For SiGe2Sn (R3m), I searched for the strain along [0001] under uniaxial stress that gives a transverse strain of -0.429 %, within 0.050 %. The runs used PBEsol in the unnamed code. The runs are limited to -2.4, -1.2, +1.2 and +2.4 %.

I started at -2.4 %. That gives 0.477 %.

Right now the value is too high. Since a crystal that is stretched in one direction usually shrinks across it, I moved to -1.2 %. The value there is 0.224 %.

A straight line through the last two runs reaches the target at about +1.9 %. The nearest available setting is +2.4 %, which gives -0.455 %.

That is close enough to the target of -0.429 %, and I stopped there.